## Searching films with (11-20) faces that contain selenium for a crystal with a target ionisation energy

Among 8 films with (11-20) faces that contain selenium, I searched for one whose ionisation energy is 4.685 eV to within 0.040 eV. Each candidate was calculated separately with r2SCAN in VASP 6.6.1.

I start from the mean nearest-neighbour distance of the candidates, which earlier calculations have already determined. The values are listed below.

```
candidate           crystal structure   film  mean nearest-neighbour distance (Å)
Ca2TeSe(11-20)                    R3m  4.7 Å                                2.798
Ge3Sn2Te4Se(11-20)                R3m  6.4 Å                                2.688
Ge4SnTe4Se(11-20)                 R3m  8.4 Å                                2.732
Zn5Te4Se(11-20)                   R3m  4.2 Å                                2.511
Sn3TeSe2(11-20)                 P-3m1  8.7 Å                                2.796
Ge2TeSe(11-20)                    R3m  4.1 Å                                2.609
Sn2TeSe(11-20)                   R-3m  8.7 Å                                2.822
SnPb4Se3S2(11-20)                R-3m  8.5 Å                                2.758
```

Earlier results for films with (11-20) faces that contain selenium show that those with a larger mean nearest-neighbour distance mostly have a lower ionisation energy. I use this to guide the choice.

I began with Ca2TeSe(11-20), whose ionisation energy I calculated as 5.572 eV.

The result is above the target. Next came Sn2TeSe(11-20), with a larger mean nearest-neighbour distance of 2.822 Å, which gave 4.711 eV.

That matches the target of 4.685 eV within the tolerance, so this is the crystal I was after.